**Picking a candidate from crystals that contain phosphorus by density**

This memo tracks a search through 9 crystals that contain phosphorus for a density of 6.29 g/cm³, within 0.10 g/cm³. Each candidate is run separately with PBE in VASP 6.6.1. The mean atomic mass of each candidate is already known and is listed below.

```
candidate,structure,mean atomic mass (u)
BiP,wurtzite,120.0
SiP7,R3m,30.6
GaIn3P4,I-42m,67.3
Ga2SbP,P3m1,73.0
Sc2SbP3,P6/mmm,50.8
Si5P2,C2,28.9
NbP3,I4/mmm,46.5
Sc2BP3,P4/mmm,32.3
Ge3P2,P-6m2,56.0
```

Among crystals that contain phosphorus, those with a higher mean atomic mass mostly have a higher density as well, judging by earlier results. That shapes which candidate we try.

1. Our first run is on Ga2SbP, which gives 4.80 g/cm³.
2. Since the value is too low, we try BiP, which has a higher mean atomic mass of 120.0 u. Result: 6.22 g/cm³.

This is the crystal we were looking for, so the search stops after two runs.